Calculations with LDA, done in SIESTA, are used to find the strain along [001] under uniaxial stress at which the band gap of SrTiO3 (I4/mcm) comes to 1.85 eV, within a tolerance of 0.01 eV. For reference, the available settings are -1, 0, +1 and +2 %, and no others.

The first run, at 0 %, gives 1.90 eV. With the value too high and only one point so far, we add a run at -1 %, which gives 1.85 eV. The value is now close enough to 1.85 eV, and the search ends after two runs.